The task is to find which of 15 crystals of the Cu3Au type has a minimum optical phonon frequency of 130 cm⁻¹, within 6 cm⁻¹. The minimum optical phonon frequency is calculated for one candidate at a time with r2SCAN in VASP 6.6.1. For each candidate, the mean nearest-neighbour distance is available from earlier work and is summarised here.

| candidate | mean nearest-neighbour distance (Å) |
|---|---|
| AlFe3 | 2.574 |
| GaNi3 | 2.503 |
| AuPd3 | 2.805 |
| Pt3Rh | 2.765 |
| Ag3Hg | 2.962 |
| CrAl3 | 2.753 |
| MgTi3 | 2.939 |
| Fe3Sn | 2.705 |
| CrIr3 | 2.697 |
| TaW3 | 2.877 |
| Fe3Ge | 2.592 |
| LuGa3 | 2.949 |
| InIr3 | 2.801 |
| Fe3Si | 2.542 |
| LuIn3 | 3.227 |

Among crystals of the Cu3Au type, a larger mean nearest-neighbour distance has in earlier results mostly gone with a lower minimum optical phonon frequency, and the selection is made accordingly. For Fe3Si, the first candidate, the calculation gave 228 cm⁻¹. Too high. Following the rule of thumb, TaW3 was chosen next for its larger mean nearest-neighbour distance of 2.877 Å, and it gave 94 cm⁻¹. The straight line through the two latest results met the target at a mean nearest-neighbour distance of about 2.787 Å, and InIr3, at 2.801 Å, was the nearest candidate left. It gave 93 cm⁻¹. Against expectation, InIr3 gave a result further from the target. The mean nearest-neighbour distance does not account for everything, and the search goes on. As the value is too low, the search moved to a smaller mean nearest-neighbour distance, choosing CrIr3 (2.697 Å). The calculation gave 126 cm⁻¹. This identifies the crystal in question, and no further candidates were examined.